Calculations with Quantum ESPRESSO, using rev-vdW-DF2, are performed candidate by candidate in order to find which of 13 crystals that contain sulfur has a formation energy of -0.7218 eV/atom, within 0.0400 eV/atom. Earlier calculations give the volume per atom of each candidate, as listed in the table below.

\begin{tabular}{lrr}
\hline
candidate & structure & volume per atom (Å³) \\
\hline
Ge4Se3S & Pm & 22.84 \\
TiTaS4 & P-3m1 & 18.94 \\
P2S3 & Pnma & 20.09 \\
W2Se3S & R3m & 20.00 \\
WSeS & P3m1 & 19.25 \\
Ge3SnSe3S & Pm & 23.88 \\
Sb4SeS & P-3m1 & 27.57 \\
WMo3Te7S & Pm & 24.89 \\
AlSnPS & P3m1 & 24.44 \\
Nb3MoS8 & Pmm2 & 19.10 \\
PtSnS4 & C2/m & 21.13 \\
GeAs4Te6S & P-3m1 & 26.84 \\
PtSnSe3S & C2/m & 22.90 \\
\hline
\end{tabular}

In earlier results for crystals that contain sulfur, the volumes per atom and formation energies have mostly risen together, a larger volume per atom usually meaning a higher formation energy. The selection follows this pattern.

The first candidate is P2S3, whose formation energy comes out at -0.1537 eV/atom. This is too high, so a crystal with a smaller volume per atom is taken next: Nb3MoS8, whose volume per atom is 19.10 Å³. It gives -1.1566 eV/atom. Of the candidates not yet calculated, WSeS, with a volume per atom of 19.25 Å³, lies nearest to the linear estimate of 19.53 Å³. It gives -0.7496 eV/atom. As the value lies within the tolerance of the target, this crystal is the one sought, found after three runs.